**Search over share of Nb replaced by Ti for a target volume per atom in Nb3Al8 (C2/m)**

For Nb3Al8 (C2/m), the goal is a volume per atom of 16.19 Å³ within 0.01 Å³, and the share of Nb replaced by Ti that gives it is sought through PET-OMat-S calculations in UPET 0.3.1. The available settings were limited to 0, 33.3, 66.7 and 100 %.

At 100 %, the first run yields 16.03 Å³. With the first setting already at the limit of the range and its result too low, every remaining candidate lies on one side. Next in line is 66.7 %, with a result of 16.10 Å³. Linear estimation from the last two runs gives about 24 %. At 33.3 %, the closest setting available, the result is 16.19 Å³. With this value inside the tolerance, the search stops after three runs.